Goal: a density of 13.003 g/cm³ for TaWMoN3 (R3), within 0.030 g/cm³, set by biaxial strain in the (0001) plane. All runs are PBE calculations in the unnamed code. The available settings are limited to -1.5, -0.75, 0, +0.75 and +1.5 %. No other values can be run.

The search begins at 0 %, with a result of 13.275 g/cm³. The current value is too high, and stretching a crystal usually lowers its density. The search therefore moves to +0.75 %. The result there is 13.135 g/cm³. From a straight line through the last two points, the target lies near +1.46 %. At +1.5 %, the nearest setting, the result is 12.998 g/cm³. With this result inside the tolerance, the search ends. It took three runs.

The table below lists all runs described above, in the order in which they were made.

```
strain (%)  density (g/cm³)
0                    13.275
0.75                 13.135
1.5                  12.998
```